Which of 15 crystals that contain oxygen has a band gap of 4.5 eV, within 0.2 eV? We calculate the band gap with evGW0@r2SCAN in VASP, one candidate at a time. The structures come from an earlier relaxation with HSE06.

We already know the mean atomic mass of every candidate, as the table shows.

| candidate | mean atomic mass (u) |
|---|---|
| BaCaTi2O6 (Pmm2) | 37 |
| YCuSeO (P4/nmm) | 62 |
| YAlO3 (cubic perovskite) | 33 |
| Ba2BiSbO6 (R-3) | 70 |
| BaSbO3 (R-3) | 61 |
| Zr3SnO8 (Immm) | 43 |
| ZrHf2TiO8 (C2/m) | 52 |
| NbInO4 (P2/c) | 45 |
| Zr2HfTiO8 (Cmm2) | 45 |
| ZrSnPb2O6 (P4/mmm) | 72 |
| La2ScInO6 (C2/m) | 53 |
| Ca2TiPtO6 (I4/m) | 42 |
| ZrSn3O8 (Immm) | 48 |
| SiO2 (P6_3/mmc) | 20 |
| Zr2HfTiS4O4 (C2) | 50 |

Among crystals that contain oxygen, a higher mean atomic mass mostly goes with a smaller band gap, according to earlier results. This guides our next pick.

For Ba2BiSbO6, our first candidate, the band gap is 3.2 eV. Too low. A lower mean atomic mass should help, so we try BaSbO3 (61 u) and get 1.7 eV. The result for BaSbO3 moves away from the target, against the rule of thumb, so the mean atomic mass does not decide everything. We need a higher value, so we choose Zr3SnO8, with a lower mean atomic mass of 43 u. Its result is 4.5 eV. This is the crystal we are looking for, so the search stops here.